The aim is to find the biaxial strain in the (0001) plane that gives InCuO2 (R-3m) a volume per atom of 13.852 Å³, within 0.030 Å³. This is worked out with a series of calculations using PET-OMat-S in UPET. Runs are possible at -3, -2, -1 and 0 %, and at no other settings.

At 0 %, the first calculation comes out at 14.241 Å³.

With the current value too high, we can use a simple physical fact. Stretching a crystal usually gives it more volume. Following this, the search moves to -2 % and obtains 13.851 Å³. This is close enough to the target of 13.852 Å³, and the search stops.